## Target density of MgO (rock salt): scan over biaxial strain in the (110) plane

The aim was to find the biaxial strain in the (110) plane at which the density of MgO (rock salt) reached 3.44 g/cm³, within 0.01 g/cm³. This was answered with rigid-ion Morse calculations in LAMMPS 22 Jul 2025. No runs were possible between or beyond the listed settings, which were -0.8, 0, +0.8 and +1.6 %.

At 0 %, the first run gave 3.51 g/cm³. The next setting, +1.6 %, was chosen on the side indicated by the fact that stretching a crystal usually lowers its density, as the value so far was too high. It gave 3.44 g/cm³. The value lay within the tolerance, which ended the search.